Screening crystals that contain tin for a target minimum direct gap

The search covered 14 crystals that contain tin, and the aim was a minimum direct gap of 2.569 eV, within 0.100 eV. The minimum direct gap was obtained for each candidate in turn with r2SCAN+rVV10 in the unnamed plane-wave code. The table below lists the formation energy of the candidates, taken from earlier calculations.

| candidate | structure | formation energy (eV/atom) |
|---|---|---|
| ZnSnSe2 | P-6m2 | −0.4379 |
| Sn3TeSeS | P3m1 | −0.3919 |
| SnBiSbTe4 | R3m | −0.2240 |
| BeCdSn2P4 | I-4 | −0.2092 |
| SnSO4 | Pnma | −1.5358 |
| PtSnS4 | P2/m | −0.5759 |
| SiGeSn2O8 | P2 | −2.1383 |
| SnPbCl4 | P4/nmm | −1.2250 |
| Pt2SnS6 | P-3m1 | −0.5390 |
| SnPbF4 | P4/nmm | −2.5309 |
| TiTa2SnO8 | I-42m | −2.6835 |
| ZrHfSn2O8 | Pmmm | −2.8563 |
| Ba2TiSnO6 | Fm-3m | −3.0312 |
| Sn3I5Br | P3m1 | −0.8258 |

Previous results had indicated that, among crystals that contain tin, a higher formation energy usually meant a smaller minimum direct gap, and candidates were chosen with this in view.

The first crystal calculated was Sn3TeSeS. Its minimum direct gap came out at 0.385 eV. The value lay below the target. The next candidate therefore had a lower formation energy: SiGeSn2O8, with −2.1383 eV/atom, which gave 2.978 eV. By a linear estimate through the last two results, the target lay at a formation energy of about −1.8628 eV/atom. Of those not yet calculated, SnSO4, at −1.5358 eV/atom, came closest. It gave 4.610 eV. With SnSO4, the search moved away from the target, contrary to the rule of thumb. The formation energy clearly did not account for everything, and the search continued. Since the result was too high, the search moved to ZnSnSe2, a crystal with a higher formation energy of −0.4379 eV/atom. Its value was 0.772 eV. A straight line through the two most recent results met the target at a formation energy of about −0.9520 eV/atom. Since Sn3I5Br came nearest with −0.8258 eV/atom, it was taken next and gave 1.866 eV. A linear estimate from the last two results placed the target near a formation energy of −1.0751 eV/atom. The closest remaining candidate was SnPbCl4, with −1.2250 eV/atom, which gave 2.551 eV. This crystal was therefore the one sought, and the search ended after six runs.